Goal: find which of 10 films that contain tellurium has an electron affinity of 3.89 eV, within 0.03 eV. We calculate the electron affinity one candidate at a time with PBE in VASP.

Each candidate's band gap is known from previous calculations and listed below.

```
candidate         crystal structure    film  band gap (eV)
Zn4CdTeS4(11-20)                R3m   8.0 Å          1.711
SrCaTeS(11-20)                  R3m   6.6 Å          1.306
Mg3Te2Se(10-10)              P6_3mc  11.7 Å          2.137
Zn5Te2SeS2(010)                Imm2   8.2 Å          1.418
InCuTe2(110)                  I-42d   6.7 Å          0.540
MnCdTe2(11-20)                  R3m   6.9 Å          0.279
HgZnTe2(11-20)                 P3m1   6.8 Å          1.432
SnPbTe2(11-20)                 R-3m   9.2 Å          0.747
Cd3TeSeS(11-20)                P3m1   4.4 Å          1.981
Sb2Te2S(010)                   C2/m   6.2 Å          0.271
```

The choice is guided by earlier results for films that contain tellurium, where a larger band gap mostly came with a smaller electron affinity.

Cd3TeSeS(11-20) goes first and gives 3.74 eV. That falls short. Trying a smaller band gap with Zn4CdTeS4(11-20) (1.711 eV) gives 3.85 eV. Linear estimate: a band gap of about 1.613 eV. The nearest remaining candidate is HgZnTe2(11-20) at 1.432 eV, which gives 3.91 eV. This is the crystal we were looking for, found after three runs.